A target minimum direct gap among crystals of space group C2/m that contain sulfur

Among 15 crystals of space group C2/m that contain sulfur, we look for one with a minimum direct gap of 2.3 eV, to within 0.1 eV. Candidates are calculated one after another with r2SCAN in VASP 6.6.1.

Earlier calculations give the volume per atom for each candidate, as listed below.

```json
[
  {"candidate": "Pb2SO5", "volume per atom (Å³)": 15.7},
  {"candidate": "Sn2SO5", "volume per atom (Å³)": 14.6},
  {"candidate": "Li2YScS4", "volume per atom (Å³)": 19.1},
  {"candidate": "Sn2Pb3S5", "volume per atom (Å³)": 25.8},
  {"candidate": "ZrPt2SnS8", "volume per atom (Å³)": 21.9},
  {"candidate": "Pb2SeS", "volume per atom (Å³)": 28.0},
  {"candidate": "Pb4Te3S", "volume per atom (Å³)": 32.6},
  {"candidate": "LaLuS3", "volume per atom (Å³)": 24.7},
  {"candidate": "HfPt2SnS8", "volume per atom (Å³)": 21.7},
  {"candidate": "TiPt2SnS8", "volume per atom (Å³)": 21.1},
  {"candidate": "NbCuS3", "volume per atom (Å³)": 20.6},
  {"candidate": "Ge8Te3Se2S3", "volume per atom (Å³)": 23.7},
  {"candidate": "Mg5ZnS6", "volume per atom (Å³)": 17.3},
  {"candidate": "SnPb5S6", "volume per atom (Å³)": 26.3},
  {"candidate": "Ge4TeSeS2", "volume per atom (Å³)": 21.9}
]
```

The choice is guided by earlier results for crystals of space group C2/m that contain sulfur: in these, a larger volume per atom mostly comes with a smaller minimum direct gap. We start with HfPt2SnS8. The result is 1.2 eV. Too low, so a smaller volume per atom is chosen: Pb2SO5, at 15.7 Å³. Result: 3.7 eV. A straight line through the last two results puts the target at a volume per atom of about 19.1 Å³. Of the remaining candidates, Li2YScS4 comes nearest (19.1 Å³). It gives 2.3 eV. This is the crystal that was looked for. The search took three runs.